# Crystals of three elements: screening by effective electron mass

Which of 12 crystals of three elements has an effective electron mass of 0.550 mₑ, within 0.040 mₑ? To answer this, the effective electron mass is computed for each candidate in turn, with PBE in SIESTA. The crystal structures were relaxed beforehand with PBEsol, a different method from the one used for these values.

The table below lists the minimum direct gap of each candidate as obtained in earlier calculations.

| candidate | structure | minimum direct gap (eV) |
|---|---|---|
| SrCaO2 | Pnma | 3.26 |
| LaLuO3 | P2_1/m | 4.03 |
| In2HgSe4 | Aem2 | 0.47 |
| ScIn2N3 | Cmc2_1 | 1.86 |
| ZrPtGe | half-Heusler | 1.90 |
| NbBiO4 | Cmmm | 1.38 |
| W3MoO12 | P4 | 0.62 |
| Si3GeO8 | C2/m | 3.74 |
| Mg3PbS4 | R3m | 1.77 |
| MgCd3S4 | R3m | 1.62 |
| CsLuS2 | R-3m | 2.63 |
| Al6GaP7 | R3m | 2.28 |

In selecting candidates, use was made of the observation that crystals of three elements with a larger minimum direct gap mostly have a larger effective electron mass, according to earlier results.

1. The first candidate is CsLuS2, with a calculated effective electron mass of 0.422 mₑ.
2. This result is too low, so a crystal with a larger minimum direct gap is taken next: SrCaO2, with 3.26 eV. It gives 0.566 mₑ.

As the result lies within the tolerance, the search ended with this crystal.